The aim was to identify the pressure at which TeI2 (rutile) has a lattice parameter c of 4.13 Å, within 0.01 Å. To this end, PBE+D3+SOC calculations were carried out with SIESTA 5.4.2. The available settings are restricted to 0, 0.5, 1 and 2 GPa.

A first run at 2 GPa gave 3.99 Å. The value obtained so far was too low. Since pressure usually shortens the lattice parameters, the search moved to 1 GPa, which gave 4.06 Å.

Linear estimation from the last two runs gives approximately 0.00 GPa. The calculation was therefore performed at 0 GPa, the nearest setting available, and gave 4.13 Å. This result agrees with the target within the tolerance, so that no further runs were required.